### Finding the strain along [110] under uniaxial stress at which Al3InN4 (Pm-3m) reaches a target band gap

Here is how I found the strain along [110] under uniaxial stress at which Al3InN4 (Pm-3m) has a band gap of 3.95 eV, to within 0.01 eV. All runs were done with PBE0@PBE in GPAW. For the structures, I took the ones previously relaxed with LDA. I should add that I can only run the calculations at -3, -2, -1 and 0 % and at nothing in between.

At 0 %, the first calculation came out at 4.04 eV.

With the first run at the very end of the range and its value too high, there was just one direction left to go. -2 % came next and gave 3.95 eV.

Since this lies within the tolerance, the search was complete after two runs.